PBE calculations in CP2K 2026.2 locate the biaxial strain in the (100) plane that gives Ta2O5 (Pmm2) a band gap of 1.92 eV, within 0.01 eV. The setup permits calculations at 0, +1, +2 and +3 % and at no other settings.

At 0 %, the first run yields 1.95 eV. The search opens at the extreme end of the range, and the result there is too high. That leaves settings on one side only. We run +1 % next and obtain 1.92 eV. This lies within the tolerance around the target of 1.92 eV, so the search stops after two runs.